**Biaxial strain in the (100) plane and the mean nearest-neighbour distance of ZrTiSe2S2 (Pm)**

This section determines, by PBE+D3(BJ) calculations in GPAW 26.7.0, the biaxial strain in the (100) plane for which the mean nearest-neighbour distance of ZrTiSe2S2 (Pm) is 2.5067 Å, within 0.0020 Å. Runs are restricted to the settings -1.2, 0, +1.2 and +2.4 %.

The initial run is made at −1.2 % and gives 2.4862 Å. At this stage the result was too low. It is known that stretching a crystal usually moves its atoms apart. Accordingly, the search moved to +1.2 %, where the calculated value was 2.5020 Å.

A straight line through the last two runs reaches the target at about +1.9 %. The nearest available setting, +2.4 %, gives 2.5101 Å. No setting was found. The results for +1.2 % and +2.4 % enclose the target of 2.5067 Å without either lying within the tolerance. A straight line between them meets the target at about +1.9 %. Of the two, +2.4 % gives the nearer value, 2.5101 Å.